The target is a volume per atom of 15.65 Å³, with a tolerance of 0.50 Å³. There are 14 crystals of space group C222 to choose from. Each volume per atom comes from an r2SCAN calculation in VASP.

The mean atomic mass is already known for each candidate. It is listed below.

```
candidate   mean atomic mass (u)
NiAuSn8                   120.53
AlGa5As6                   68.76
TiTaSi3Ge                  64.28
Ga6AsP5                    54.01
V2H                        34.30
Cd3Te2Se                  111.90
HfNb3O8                    48.77
CoAgSn8                   111.65
Ta2MoSi6                   69.60
NiPdSn8                   111.48
Si2GeO6                    24.98
Si11Ge                     31.80
TaNbV2O8                   41.98
Ge2BiSb3S8                 69.71
```

Candidates are chosen with one trend in mind. In earlier results for crystals of space group C222, those with a higher mean atomic mass mostly show a larger volume per atom.

1. Candidate one is Ge2BiSb3S8. Its calculated volume per atom is 23.44 Å³.
2. The value exceeds the target. The search moves to a lower mean atomic mass. Si2GeO6 has 24.98 u and gives 14.52 Å³.
3. The linear estimate for the mean atomic mass is about 30.65 u. Of the remaining crystals, Si11Ge is closest, at 31.80 u. The value is 15.49 Å³.

This crystal meets the target. No further candidates were checked.